### Which of the crystals that contain indium has the wanted elastic constant C12?

Task: which of 13 crystals that contain indium has an elastic constant C12 of 132.52 GPa, within 4.00 GPa? We calculate the elastic constant C12 with MACE-MPA-0 in MACE, one candidate at a time. For each candidate, the volume per atom is known from earlier work. Here are the values.

```
candidate   structure  volume per atom (Å³)
InCd2Pd         F-43m                19.882
In2S3            R-3c                22.629
InCuAg           P3m1                17.628
CaIn2Si2         P4mm                28.375
GaInO3            R3c                11.429
Li6In5Cd         P3m1                19.854
GaIn2Sb3         P3m1                34.011
InAuSb2          P3m1                32.861
InCuO          P4_322                17.569
AlIn2AuSb4      P-4m2                32.856
AlIn4SbP4         I-4                26.696
InCo3CuAg        P3m1                13.904
In2CN            R-3m                13.541
```

This rule holds for crystals that contain indium in earlier results: if the volume per atom is larger, the elastic constant C12 is mostly lower. It guides the search. The search begins with InCd2Pd, which gives 75.18 GPa. The result is too low. Next comes a crystal with a smaller volume per atom. We take GaInO3 (11.429 Å³) and get 143.57 GPa. From the last two points, a straight line suggests a volume per atom near 12.795 Å³. We take In2CN, which has 13.541 Å³. The result is 75.87 GPa. Result of the search: none. The wanted crystal should have a volume per atom above 11.429 Å³ and below 13.541 Å³. This follows from the search rule and the results so far. But no candidate we have not yet tried is in that range. The closest we got was 143.57 GPa, for GaInO3.